# Pressure as a means to set the change in volume per atom of NiAu3 (Cu3Au type)

For NiAu3 (Cu3Au type), the change in volume per atom is to reach -1.253 %, within 0.200 %. The pressure needed for this is found with PET-OMat-S calculations in UPET. The calculations cover only the settings 2, 4, 6 and 8 GPa.

At 8 GPa, the first run gives -4.737 %. The opening run used the extreme setting at one end. Its result was too low. So the search moves inward to 4 GPa. This gives -2.535 %. A linear estimate from the last two runs puts the target near 1.7 GPa. The closest available setting is 2 GPa, which gives -1.309 %. That is within the tolerance, so no further run is needed.

Every run described so far appears in the table below, in the order in which it was done.

| pressure (GPa) | change in volume (%) |
|---|---|
| 8 | -4.737 |
| 4 | -2.535 |
| 2 | -1.309 |